My aim is a crystal among 11 crystals that contain aluminium with a band gap of 2.2 eV, give or take 0.2 eV. I run HSE06 calculations in VASP 6.6.1 for one candidate after another. Before these calculations, the structures had been relaxed with PBE.

The candidates are listed below with their known values of mean atomic mass.

```
candidate      structure  mean atomic mass (u)
AlInO3               R3m                    38
ScAlN2                Cm                    25
Al4AsPTe3          P-6m2                    66
Sc8AlGaN10           P-1                    30
ScAlO3                Cm                    24
CsAlH4             I-4m2                    27
Al4Ga3InAs2P6         Cm                    48
AlSb2As3           I-4m2                    83
HfAl2PbO6          P-3m1                    54
AlIn2Sb3           I-4m2                   104
Sc2AlGaS6             R3                    38
```

Among crystals that contain aluminium, earlier results show that a higher mean atomic mass mostly goes with a smaller band gap. I let this guide which candidate to try. The first calculation, for Sc2AlGaS6, gives 2.5 eV. Above target, so the next candidate is Al4Ga3InAs2P6, with a higher mean atomic mass of 48 u. It gives 2.1 eV. This is the crystal I was looking for, so the search ends after two runs.